At which pressure does Mg2ZnCdO4 (R3m) attain a band gap of 1.487 eV, to within 0.005 eV? This was determined from PBE calculations performed with FLEUR MaX-R8.1. Calculations are available only at the following settings: 0, 1.5, 3 and 4.5 GPa.

We began at 0 GPa, which yields 1.382 eV.

The first run used the extreme setting and returned a value that was too low. This left settings on a single side of it, of which 1.5 GPa was tried next. The result was 1.419 eV.

A linear estimate from the last two results places the target near 4.3 GPa. At the closest available setting, 4.5 GPa, we obtain 1.487 eV.

With the target of 1.487 eV reproduced within the tolerance, the search is complete.